We calculate the lattice parameter a of K2ICl (P4/mmm) with PET-OMAD-S in UPET 0.3.1 at several values of the share of K replaced by Cs until it equals 5.152 Å within 0.010 Å. The calculations can be run at 0, 25, 50, 75 and 100 % and at no other setting.

The run at 50 % comes out at 5.133 Å. The value falls short of the target. A second run at 0 %, to find the direction, gives 4.732 Å.

Wrong direction, so the next run goes to the other side, at 75 %: 5.157 Å. This matches 5.152 Å within the tolerance. The search ends after three runs. Exactly 5.152 Å would need about 69.8 %, by interpolation between runs.

In order, the runs were as follows.

```json
[
  {"share replaced (%)": 50, "a (Å)": 5.133},
  {"share replaced (%)": 0, "a (Å)": 4.732},
  {"share replaced (%)": 75, "a (Å)": 5.157}
]
```